### Screening crystals of space group R3m for a target elastic constant C11

Which of these 8 crystals of space group R3m has an elastic constant C11 of 934.17 GPa, within 10.00 GPa? I calculated the elastic constant C11 one candidate at a time with r2SCAN+rVV10 in VASP.

For each candidate, the volume per atom from earlier calculations is as follows.

```
candidate  volume per atom (Å³)
ReSeS                     18.97
MoTeS                     21.33
MoTeSe                    23.07
InBSbP                    21.73
HfSeS                     23.63
MoAsBr                    20.68
BN                         8.75
BP                        16.37
```

The choice leans on earlier results for crystals of space group R3m, where a larger volume per atom has mostly meant a lower elastic constant C11. BP goes first and comes out at 416.96 GPa. That's too low, so next is a crystal with a smaller volume per atom: BN, at 8.75 Å³. It gives 938.16 GPa. That matches the target of 934.17 GPa, and the search is done after two runs.